NiAuSn (I4/mmm): adjusting strain along [100] under uniaxial stress to reach a given volume per atom

Using the unnamed code at the HSE06 level, we searched for the strain along [100] under uniaxial stress giving NiAuSn (I4/mmm) a volume per atom of 17.204 Å³, within 0.007 Å³. Only -1.5, -0.75, 0, +0.75 and +1.5 % can be used as settings for the runs.

The run at 0 % comes out at 17.232 Å³. Because stretching a crystal usually gives it more volume, a result that is too high calls for a move towards −0.75 %. That run gives 17.200 Å³. That falls within the tolerance, which ends the search after two runs.